**On the biaxial strain in the (0001) plane at which Sr5Al9 (R-3m) attains a set in-plane stress**

The biaxial strain in the (0001) plane is to be found at which Sr5Al9 (R-3m) has an in-plane stress of -1.15 GPa, within 0.20 GPa. Calculations are done with PBE in VASP. No settings other than -2, -1, +1 and +2 % are available for runs.

At +1 %, the first result is 0.99 GPa. So far the result is too high. It is known that more stretching needs more tensile stress. The next setting was therefore -2 %, which gave -2.18 GPa. The last two runs, joined by a straight line, point to about -1.0 %. At -1 %, the nearest available, -1.06 GPa is obtained. The target is reached within the tolerance, and the search is stopped.

The table below lists the runs described above, in the sequence in which they were performed.

| strain (%) | in-plane stress (GPa) |
|---|---|
| 1 | 0.99 |
| -2 | -2.18 |
| -1 | -1.06 |